**Electron mean free path at 300 K of Hf (hcp) as a function of shear strain between [1-100] and [11-20]**

For Hf (hcp), we look for the shear strain between [1-100] and [11-20] that brings the electron mean free path at 300 K to 3.9 nm, to within 0.2 nm, using PBEsol calculations in the unnamed code. For this, the options are 0, +2.25, +4.5 and +6.75 %, with nothing outside that list.

First up is 0 %, giving 5.1 nm.

Run one used an extreme setting, and its value was too high. That leaves settings on one side only, and +2.25 % comes next, giving 4.9 nm.

Since the last step helped but fell short, we continue to +6.75 %. The result is 3.4 nm.

Drawing a straight line through the last two results puts the target near +5.2 %. We run the nearest available setting, +4.5 %, and get 4.3 nm.

The search ends without a match. The target of 3.9 nm falls between the results for the neighbouring settings +4.5 % and +6.75 %, and both miss the tolerance. +4.5 % comes closest with 4.3 nm. Interpolating linearly puts the target at roughly +5.5 %.